At what biaxial strain in the (001) plane does AlGaS3 (Cc) reach an in-plane stress of 0.827 GPa, to within 0.100 GPa? Calculations with PBEsol in VASP answer this. The runs are restricted to -1.5, -0.75, +0.75 and +1.5 %. No other settings can be used.

The search begins with a run at -1.5 %, giving -1.172 GPa.

The value so far is too low. Since more stretching needs more tensile stress, the next run moves to +0.75 %, which gives 0.476 GPa.

On a straight line through the two most recent points, the target would be met at about +1.23 %. The closest available setting, +1.5 %, gives 0.872 GPa.

With 0.872 GPa at +1.5 %, the target of 0.827 GPa is met, after three runs in total.